### Longitudinal speed of sound across crystals of space group Imm2: search for a target value

The task was to identify, among 10 crystals of space group Imm2, a crystal with a longitudinal speed of sound of 4.573 km/s ± 0.100 km/s. I calculated candidates one by one using PET-MAD-S 1.6 in UPET. Earlier calculations provide the mean nearest-neighbour distance for all candidates. I list them here.

| candidate | mean nearest-neighbour distance (Å) |
|---|---|
| AlIn2SbP2 | 2.53 |
| Ga5SbAs2P2 | 2.44 |
| Al5SbAs2P2 | 2.45 |
| GaIn2Bi3 | 2.81 |
| YSc2In2N5 | 2.29 |
| Zr2Hf2NbC3N2 | 2.28 |
| TaNbVC3 | 2.16 |
| Hf3Ge3N8 | 1.96 |
| In5SbAs2P2 | 2.63 |
| Zn5SeS4 | 2.34 |

To choose among the candidates, I rely on earlier results for crystals of space group Imm2, which show that those with a larger mean nearest-neighbour distance mostly have a lower longitudinal speed of sound.

1. I began with GaIn2Bi3, whose longitudinal speed of sound I calculated as 2.925 km/s.
2. To bring the value up, I picked AlIn2SbP2, with a smaller mean nearest-neighbour distance (2.53 Å), and got 4.631 km/s.

This is the crystal the search was meant to find, and no further candidates need checking.